Which of 10 crystals of space group P-3m1 has a formation energy of −0.42 eV/atom, within 0.10 eV/atom? To answer this, we calculated the formation energy of the candidates one at a time, with PBE in VASP 6.6.1. Earlier calculations have already given the mean nearest-neighbour distance for every candidate, and these values are collected in the following table.

| candidate | mean nearest-neighbour distance (Å) |
|---|---|
| K3AgSe2O8 | 1.958 |
| LuAlO3 | 2.079 |
| Hf2NbN3 | 2.233 |
| ScAl3O6 | 1.909 |
| Cr2MoO9 | 1.820 |
| SnSiO4 | 1.742 |
| SiGe | 2.411 |
| NaLiV2O4 | 2.056 |
| NbMnSb2 | 2.740 |
| Al3NiRu2 | 2.541 |

Earlier results for crystals of space group P-3m1 show that those with a larger mean nearest-neighbour distance mostly also have a higher formation energy, and this was used to guide the choice of candidates.

The first candidate was Hf2NbN3, whose formation energy came out as −1.52 eV/atom.

As that fell short of the target, Al3NiRu2 followed, a crystal with a larger mean nearest-neighbour distance (2.541 Å), and it gave −0.71 eV/atom.

A linear estimate from the latest two points places the target at a mean nearest-neighbour distance of about 2.651 Å, and NbMnSb2, whose mean nearest-neighbour distance of 2.740 Å is closest among those left, gave −0.06 eV/atom.

Taken together, the results so far and the rule that guided the search place the wanted crystal at a mean nearest-neighbour distance between 2.541 Å and 2.740 Å, yet none of the untried candidates falls in that range, so the search ends here without a match. The closest result was that of Al3NiRu2, at −0.71 eV/atom.